Among 8 point defects in crystals that contain sulfur, the aim was a change in volume per atom of 0.254 % to within 0.050 %. Each candidate was calculated in turn with PBE+D3(BJ) in VASP. Earlier calculations had given the distance to the site's neighbours for every candidate, as listed below.

```
candidate  crystal structure                      defect  mean distance to neighbours (Å)
Mo2Se3S                 P3m1  Fe-doped, cell of 24 atoms                           2.4455
NbWMo2S8                Pmm2  Se-doped, cell of 24 atoms                           2.5482
TaW3SeS7                P3m1                     14.3% P                           2.5209
Sn4Se7S                 P3m1  Cl-doped, cell of 36 atoms                           2.8083
Mo4Se7S                 P3m1  Sb-doped, cell of 36 atoms                           2.7544
Nb4Se3S5                P3m1                      20% Cl                           2.5286
Ga3InS4                 P3m1  As-doped, cell of 32 atoms                           2.6450
WMo3Se2S6               P3m1  Sb-doped, cell of 36 atoms                           2.8077
```

In earlier results for point defects in crystals that contain sulfur, the change in volume per atom was mostly larger when the distance to the site's neighbours was larger. The candidates were chosen with this in mind.

For the first candidate, Fe-doped Mo2Se3S, the change in volume per atom came out as -0.436 %. Too low: the next choice was Se-doped NbWMo2S8, whose distance to the site's neighbours was larger at 2.5482 Å. The result was 1.004 %. Following a straight line through the last two points to a distance to the site's neighbours of about 2.4947 Å, we chose TaW3SeS7 with 14.3% P (2.5209 Å). The result was -0.603 %. The linear estimate pointed to a distance to the site's neighbours of about 2.5355 Å. Among the remaining candidates, Nb4Se3S5 with 20% Cl was nearest with 2.5286 Å, and it gave 0.256 %. With this result the crystal was identified, and the search was complete.